The question is which of 10 crystals that contain titanium has a formation energy of −0.664 eV/atom, within 0.050 eV/atom. It is answered by calculating the formation energy of the candidates one by one, with LDA in SIESTA. For each candidate, the mean nearest-neighbour distance has been calculated before. The values are as follows.

| candidate | mean nearest-neighbour distance (Å) |
|---|---|
| TiMoGe (R3m) | 2.5410 |
| TiPtSe4 (P2/m) | 2.5362 |
| ZrTiSe4 (P-4m2) | 2.6044 |
| ZrHf2TiS8 (P2/m) | 2.4729 |
| TiWN (R3m) | 2.0695 |
| Sr2ZrTiO6 (P4/mmm) | 2.1167 |
| TiGaSb (Fdd2) | 2.7166 |
| TiSnCl6 (Fm-3m) | 2.3659 |
| Ti3AlC (Pm-3m) | 2.2277 |
| TiAlRh2 (P4/mmm) | 2.6032 |

From earlier results it is known that, for crystals that contain titanium, the formation energy is mostly higher when the mean nearest-neighbour distance is larger. This rule, which is limited to crystals that contain titanium, is followed here.

The search is started with TiSnCl6. Its formation energy comes out as −1.508 eV/atom. A larger mean nearest-neighbour distance should bring the value up, so TiMoGe is chosen, with 2.5410 Å. Its result is 0.067 eV/atom. A linear estimate from the last two results gives a mean nearest-neighbour distance of about 2.4597 Å for the target. Among those left, ZrHf2TiS8 is nearest with 2.4729 Å. It gives −1.750 eV/atom. A straight line through the last two results puts the target at a mean nearest-neighbour distance of about 2.5136 Å. Of the remaining candidates, TiPtSe4 comes nearest, with 2.5362 Å, and gives −0.687 eV/atom. This result lies within the tolerance, and the search among the crystals is stopped here after four runs.